The question here is which biaxial strain in the (001) plane brings the density of Sc2TaVO8 (I-4) to 5.90 g/cm³, within 0.01 g/cm³. We answer it with r2SCAN calculations in the unnamed code. Results can be obtained for -3, -2, -1 and 0 % and nothing in between.

At 0 %, the first calculation comes out at 5.82 g/cm³.

The value so far is too low. Since stretching a crystal usually lowers its density, the next setting to try is −1 %, which gives 5.90 g/cm³.

This is close enough to the target of 5.90 g/cm³, and the search stops.